Which share of Pb replaced by Sn gives SrPb3 (Cu3Au type) a lattice parameter a of 4.993 Å, to within 0.009 Å? PBE runs in GPAW settle this. The accessible settings are limited to 0, 33.3, 66.7 and 100 %.

The search starts at 0 %, which gives 5.047 Å. Since the first run sat at one end of the range and came out too high, only the settings on the opposite side are left. 33.3 % is next and gives 4.992 Å. The result is close enough to 4.993 Å, and the search is complete after two runs.